**Picking out one of the films that contain cadmium by its ionisation energy**

The question is which of 16 films that contain cadmium has an ionisation energy of 5.235 eV, within 0.060 eV. The ionisation energy is calculated for one candidate at a time with PBEsol in SIESTA 5.4.2.

The table below lists the band gap for each candidate, taken from earlier calculations.

```
candidate        crystal structure    film  band gap (eV)
ZnCdPF(11-20)                P-6m2   6.1 Å          1.017
CdGeN2(11-20)                 P3m1   4.9 Å          0.273
CdHgTeS(11-20)                P3m1   8.7 Å          1.236
CdF2(110)                 fluorite   3.9 Å          3.207
MgCdS2(11-20)                 P3m1   6.2 Å          2.721
MgCdSe2(11-20)                P3m1   4.3 Å          2.774
CdSnTeSe(11-20)                R3m   6.4 Å          1.382
MgCd2O3(10-10)               P-3m1   5.6 Å          0.721
CdPdO2(110)                   Pmna   3.5 Å          0.626
Mg4CdS5(100)                 I-4m2   6.0 Å          2.693
MgZnCdO3(11-20)               P3m1   4.6 Å          1.142
MgCdTe2(11-20)                 R3m   9.3 Å          2.024
CdHgS2(11-20)                 P3m1   6.2 Å          1.901
ZnCdO2(11-20)                 P3m1  13.5 Å          0.599
Mg2ZnCdO4(110)                P4mm   6.6 Å          1.395
ZnCdSe2(11-20)                 R3m   8.3 Å          1.811
```

Among films that contain cadmium, earlier results indicate that a larger band gap usually goes with a higher ionisation energy. That trend is used to guide the search.

First up is ZnCdSe2(11-20), with a result of 5.852 eV.

Being too high, this calls for a candidate with a band gap that is smaller. ZnCdPF(11-20), at 1.017 eV, gives 5.300 eV.

Drawing a straight line through the two most recent results suggests a band gap near 0.924 eV, so the next candidate is MgCd2O3(10-10), with 0.721 eV, which yields 5.666 eV.

The result for MgCd2O3(10-10) moved away from the target, against the rule of thumb, so the band gap is evidently not all that matters. The search continues regardless. As the result lies above the target, the search continues with CdGeN2(11-20), where the band gap is smaller at 0.273 eV, and obtains 5.253 eV.

That matches the target of 5.235 eV, and the search ends after four runs.